### Locating the biaxial strain in the (100) plane that yields a desired effective hole mass for SiGeN2O (Cm)

This section locates the biaxial strain in the (100) plane at which the calculated effective hole mass of SiGeN2O (Cm) equals 1.77 mₑ, within 0.01 mₑ. All runs use LDA in GPAW. Prior relaxation of the structures used PBEsol. The accessible settings are restricted to -2.25, -1.5, -0.75 and 0 %.

Starting from -2.25 %, the calculation gives 1.85 mₑ. The opening run at the edge of the range produced a value that is too high. With one side excluded, the search continues at -1.5 %, which yields 1.82 mₑ.

A linear estimate from the last two points places the target near -0.25 %. We run the closest setting, 0 %, and obtain 1.76 mₑ. The result is close enough to the target of 1.77 mₑ, so no further runs are needed.